We search 9 films with (11-20) faces that contain phosphorus for one with an electron affinity of 4.31 eV to within 0.04 eV. Candidates are calculated one after another using AM05 in SIESTA. Relaxation of the crystal structures had been carried out earlier, with PBE.

The band gap of each candidate is known from earlier calculations and is listed in the following table.

```
candidate,crystal structure,film,band gap (eV)
Ga2BiP(11-20),R3m,4.2 Å,1.39
GaInP2(11-20),P3m1,4.0 Å,1.94
In5AsP4(11-20),R3m,6.4 Å,0.70
Al5As3P2(11-20),R3m,4.0 Å,2.10
Al2GaP3(11-20),P3m1,7.8 Å,1.31
Al3AsP2(11-20),P3m1,3.9 Å,2.17
Al2In3P5(11-20),R3m,6.1 Å,0.68
Al4SbAs2P(11-20),R3m,10.2 Å,0.47
In3As2P(11-20),P3m1,4.3 Å,1.77
```

For films with (11-20) faces that contain phosphorus, earlier results indicate that the electron affinity is mostly smaller when the band gap is larger. The search makes use of this.

A first calculation for Al3AsP2(11-20) yields 3.54 eV.

With the result below the target, we continue with Al2GaP3(11-20), whose band gap is smaller at 1.31 eV. It gives 4.10 eV.

Because this is too low, the search moves to In5AsP4(11-20), a crystal with a smaller band gap of 0.70 eV. Its result is 4.32 eV.

This crystal matches the target of 4.31 eV within the tolerance and is the one that was looked for.